Finding a crystal with a chosen surface energy among films that contain palladium

We have 12 films that contain palladium, and we want to find one with a surface energy of 0.979 J/m², within 0.040 J/m². The surface energy is calculated with PBE in Quantum ESPRESSO, one candidate at a time.

Earlier calculations give us the mean nearest-neighbour distance of every candidate. These values are collected in the following table.

```
candidate        crystal structure    film  mean nearest-neighbour distance (Å)
Pd2Si(10-10)                 P-62m  22.6 Å                                2.459
FePd(11-20)                   R-3m   6.8 Å                                2.581
LiCuPd2(110)               Heusler  10.6 Å                                2.567
LaPd2As2(100)               I4/mmm   8.7 Å                                2.640
NiPdSi2(100)                Pmn2_1   3.4 Å                                2.237
Au2Pd(001)                  I4/mmm  12.1 Å                                2.829
Co2Pd(11-20)             CdI2 type   6.6 Å                                2.422
Pd6SiGe2(10-10)              P-62m   5.8 Å                                2.488
AuPdSn2(11-20)               P-3m1   6.3 Å                                2.730
PdPtSi(110)           half-Heusler  10.1 Å                                2.446
PdBi2(001)                    C2/m   5.6 Å                                2.810
PdSn4(001)                    Ccce   9.8 Å                                2.726
```

Earlier calculations on films that contain palladium show a trend that guides our choice: crystals of this kind with a larger mean nearest-neighbour distance mostly have a lower surface energy.

First we take LiCuPd2(110), for which the surface energy is 1.214 J/m². Since the value exceeds the target, the next candidate should have a larger mean nearest-neighbour distance. The calculation for PdSn4(001), whose mean nearest-neighbour distance is 2.726 Å, gives 0.629 J/m². From a straight line through the two most recent results, we aim for a mean nearest-neighbour distance of about 2.631 Å. The nearest candidate left is LaPd2As2(100), at 2.640 Å, and the calculation gives 0.995 J/m². We can stop here: this crystal meets the target of 0.979 J/m².